**Adjusting the biaxial strain in the (0001) plane to bring Zn3Ag (P-6m2) to a target density**

The task is to find the biaxial strain in the (0001) plane for which the density of Zn3Ag (P-6m2) equals 8.150 g/cm³, allowing 0.020 g/cm³. Runs are done with PBE+D4 in VASP. Calculations are limited to the settings 0, +1.2, +2.4 and +3.6 %.

Starting at +1.2 % gives 8.282 g/cm³. As the value is too high and stretching a crystal usually lowers its density, the search moves to +3.6 %. This gives 8.046 g/cm³. From a linear estimate the target lies at about +2.5 %. The run at +2.4 %, as near as is available, gives 8.149 g/cm³. This is close enough to 8.150 g/cm³, so the search ends here, after three runs.